The question was which of 13 films with (11-20) faces had an ionisation energy of 4.43 eV, within 0.06 eV. It was answered by PBEsol calculations in GPAW, one candidate after another. All crystal structures came from an earlier relaxation with PBE.

Values of the band gap were available from earlier calculations for all candidates. They are collected in the table below.

| candidate | crystal structure | film | band gap (eV) |
|---|---|---|---|
| GeSn(11-20) | R-3m | 4.4 Å, H-capped | 1.45 |
| Si2GeSn(11-20) | R3m | 8.2 Å, H-capped | 1.12 |
| AlGaIn2P4(11-20) | P3m1 | 4.0 Å | 2.02 |
| SnGeSiC(11-20) | R3m | 7.5 Å | 0.17 |
| Be2Cd2TeS3(11-20) | P3m1 | 3.9 Å | 2.87 |
| GaAlP2(11-20) | R3m | 3.9 Å | 2.04 |
| Ga3Sb2As(11-20) | P3m1 | 8.6 Å | 0.73 |
| ZnCdSeS(11-20) | P3m1 | 6.1 Å | 1.94 |
| Zn4TeSe2S(11-20) | P3m1 | 6.1 Å | 2.12 |
| MnCdSe2(11-20) | R3m | 6.4 Å | 0.33 |
| GaInP2(11-20) | P3m1 | 6.1 Å | 1.09 |
| ZnHgBiBr(11-20) | P3m1 | 4.7 Å | 1.35 |
| AlGa2SbP2(11-20) | P3m1 | 6.1 Å | 0.28 |

The choice of the next candidate was guided by earlier results for films with (11-20) faces: in these, a larger band gap was mostly found together with a higher ionisation energy.

The search started from AlGa2SbP2(11-20), which gave 5.15 eV. Being too high, this pointed to a crystal with a smaller band gap. The choice was SnGeSiC(11-20), with 0.17 eV, and it gave 4.47 eV. This was the crystal that had been looked for, and the search ended after two runs.